The aim is to find the biaxial strain in the (11-20) plane at which SiO2 (P6_222) has a minimum direct gap of 5.504 eV, within 0.010 eV. The minimum direct gap is calculated with PBE in GPAW. Calculations are available only at -3, -1.5, 0 and +1.5 %.

The first run, at 0 %, gives 5.642 eV. Being above the target, this result alone does not show which way to move. A run at -1.5 % gives 5.732 eV. A linear estimate from the last two runs places the target near +2.3 %. The closest setting that can be run is +1.5 %, and it gives 5.499 eV. With this result inside the tolerance, the search is complete after three runs.